We want the share of Nb replaced by Ta that brings the lattice parameter a of NbN (NiAs type) to 2.957 Å, give or take 0.001 Å. Calculations with r2SCAN+D3(BJ)+SOC, run in the unnamed code, are used to find it. Worth bearing in mind that runs are limited to 0, 12.5, 62.5, 87.5 and 100 %.

At 100 % the calculation returns 2.938 Å. As the opening run used the end-most setting and the result was too low, the search can only go one way from here. 62.5 % gave 2.946 Å. A straight line through the last two runs reaches the target at about 11 %. The nearest setting available is 12.5 %, which gives 2.957 Å. That is near enough to 2.957 Å. Search finished after three runs.